Selecting one of the crystals of space group R3m by its minimum direct gap

The aim is to find, among 12 crystals of space group R3m, one whose minimum direct gap is 2.5 eV within 0.1 eV. Candidates are done one at a time, with PBE in Quantum ESPRESSO. The structures were relaxed with PBEsol before these calculations. The mean atomic mass of each candidate is listed below. These values are already known.

| candidate | mean atomic mass (u) |
|---|---|
| Al2O3 | 20.39 |
| Zn3GaInO6 | 43.33 |
| Al7InP8 | 34.47 |
| AlB4N5 | 14.03 |
| ZrHf2TiO8 | 52.01 |
| Zn4CdS5 | 53.42 |
| ZnAlInO4 | 38.74 |
| Al3Ga2N5 | 29.04 |
| Cd2SeS | 83.96 |
| Y2Sc2InN5 | 45.26 |
| YSc3InN5 | 40.86 |
| GaBAs2 | 57.59 |

For crystals of space group R3m, earlier results link mean atomic mass and minimum direct gap. A higher mean atomic mass usually comes with a smaller minimum direct gap. The next candidate is chosen on this basis. Al2O3 goes first and gives 4.2 eV. The result lies above the target. Next is Y2Sc2InN5, with a higher mean atomic mass of 45.26 u. It gives 1.2 eV. A straight line through the last two results reaches the target at a mean atomic mass near 34.48 u. The closest candidate still left is Al7InP8 (34.47 u), which gives 2.0 eV. A linear estimate from the last two results gives a mean atomic mass of about 27.73 u. The nearest remaining candidate is Al3Ga2N5, with 29.04 u. Its result is 2.9 eV. After four runs, the search stops here. The wanted crystal should have a mean atomic mass from 29.04 u to 34.47 u. This follows from the results so far and the search rule. No remaining candidate lies in that window. The closest result was for Al3Ga2N5, with 2.9 eV.